Target: a bulk modulus of 130.44 GPa, within 3.00 GPa, among 10 crystals that contain antimony. Each candidate is calculated in turn using MACE-MPA-0 in MACE 0.3.16. For each candidate, the mean nearest-neighbour distance from earlier calculations is as follows.

```
candidate          mean nearest-neighbour distance (Å)
Fe2SbAsS2 (Pc)                                   2.277
Mg6Sb3As (R-3m)                                  2.760
Cr2AlSbSe6 (R3)                                  2.581
Ga2InSb3 (R3)                                    2.710
Al7Sb3P4 (R3m)                                   2.453
In4SbAsP2 (I-42m)                                2.648
Zr6ZnSb2 (P-62m)                                 2.856
In5Sb2As2P (Cm)                                  2.682
Al4SbAs2P (I-4)                                  2.448
B4SbAsP2 (Cm)                                    2.028
```

Earlier results suggest that, within crystals that contain antimony, the bulk modulus is mostly lower where the mean nearest-neighbour distance is larger. This informs the next choice.

First comes Ga2InSb3. Its bulk modulus is 45.90 GPa.

The last result is too low, so a crystal with a smaller mean nearest-neighbour distance comes next: Fe2SbAsS2, at 2.277 Å. It gives 128.99 GPa.

This crystal is the one sought, and the search ends.